Task: find the biaxial strain in the (001) plane at which the minimum direct gap of Zr3HfO8 (Amm2) reaches 4.22 eV, within 0.01 eV. Each trial is a PW91 calculation in SIESTA 5.4.2. Before these calculations, the structures had been relaxed with another method, r2SCAN. You may choose from -3, -2, -1 and 0 %, and no other settings are possible.

Starting at 0 %, the result is 4.16 eV. Since the starting setting was an extreme one and its result came out too low, the search can only move in one direction. Trying -2 % gives 4.28 eV. Next, a linear estimate from the last two runs gives about -1.0 %, so the run is made at -1 %. It gives 4.22 eV. With this, the result is within the tolerance and we stop after three runs.